For TaNO (C2/m) I looked for the strain along [100] under uniaxial stress that gives a volume per atom of 13.449 Å³, accepting a deviation of up to 0.009 Å³. The calculations were done with PBEsol in VASP. Only the following settings can be run: -1.6, -0.8, 0, +0.8 and +1.6 %.

At −1.6 % the result is 13.343 Å³. It is known that stretching a crystal usually gives it more volume. The value I have is too low, so I stepped to 0 % on the appropriate side and obtained 13.426 Å³. A linear estimate from the last two points puts the target near +0.44 %. I ran the closest setting, +0.8 %, and got 13.469 Å³. The search ends without a match. Between the neighbouring settings 0 % and +0.8 % the result crosses 13.449 Å³, but neither run is within tolerance. I record +0.8 % as the closest, with 13.469 Å³, and estimate by straight-line interpolation that 13.449 Å³ would be reached at about +0.43 %.

All runs from the steps above appear below in chronological order.

```
strain (%),volume per atom (Å³)
-1.6,13.343
0,13.426
0.8,13.469
```